## Screening crystals that contain cadmium for a wanted formation energy

Task: find which of 11 crystals that contain cadmium has a formation energy of -1.22 eV/atom within 0.10 eV/atom, calculating the formation energy with r2SCAN+rVV10 in VASP for one candidate at a time. Each candidate's mean nearest-neighbour distance, taken from earlier calculations, is listed below.

| candidate | mean nearest-neighbour distance (Å) |
|---|---|
| KCdF3 (cubic perovskite) | 2.37 |
| MgZn2CdSeS3 (Cm) | 2.39 |
| CsCdF3 (cubic perovskite) | 2.42 |
| CdAuSn (P6_3/mmc) | 2.88 |
| CdPbSe2 (P-6m2) | 2.70 |
| CdSnTe2 (P4mm) | 2.94 |
| Mg2CdCl6 (P-31m) | 2.52 |
| CdCuO2 (P4/nmm) | 2.05 |
| ZnCdPbO3 (P4mm) | 2.15 |
| ZnCdO2 (P4/mmm) | 2.10 |
| Cd2TeSe (P4/mmm) | 2.93 |

Among crystals that contain cadmium, a larger mean nearest-neighbour distance has mostly gone with a higher formation energy in earlier results, and the choice follows this.

For ZnCdPbO3, tried first, the formation energy comes out at -1.11 eV/atom. Too high. Next is ZnCdO2, whose mean nearest-neighbour distance is smaller (2.10 Å). Result: -1.20 eV/atom. This matches -1.22 eV/atom within the tolerance, so this crystal is the one looked for.